The task is to find the thickness of a film with (111) faces that gives CdF2 (fluorite) a band gap of 5.18 eV. The result may differ from the target by 0.01 eV. Each run uses HSE06@PBE in GPAW. Before these calculations, the structures were relaxed with another method. That method was PBE. The only settings that can be computed are 6.3, 9.5, 12.7 and 15.8 Å.

The first run is at 12.7 Å. It gives 5.07 eV. This value is too low. One run does not show which way to go. A second run is therefore made at 6.3 Å. It gives 5.18 eV. The result lies within the tolerance. The search took two runs in total.